The biaxial strain in the (111) plane is varied until the minimum direct gap of SiC (zinc blende) lies within 0.010 eV of 4.267 eV. The minimum direct gap is obtained with PBEsol in FLEUR. Only the settings 0, +1, +2 and +3 % are available for calculation.

Starting at 0 %, the result is 4.456 eV. At the starting setting, which lies at one end of the range, the value came out too high. All remaining candidates lie on one side of this setting. Of these, +1 % was run next. Its result is 4.361 eV. Drawing a straight line through the last two runs gives about +2.0 %. At +2 %, the nearest available setting, the result is 4.262 eV. This result matches the target of 4.267 eV within the tolerance. The search ends here, after three runs.